At which strain along [100] under uniaxial stress does the uniaxial stress of ZrMo2O8 (C2/c) reach −0.7 GPa, within 0.2 GPa? Calculations with PBE in VASP 6.6.1 answer this. Calculations can be done for -2, -1, +1 and +2 % and for no other setting.

We start at −2 %. The result is −1.5 GPa.

The value so far is too low. We know that more stretching needs more tensile stress. This points to +1 % as the next setting. It gives 0.8 GPa.

A linear estimate from the last two runs points to about −1.0 %. We run at −1 %, the closest setting available. The result is −0.8 GPa.

This is within the tolerance of the target, −0.7 GPa. The search ends here, after three runs.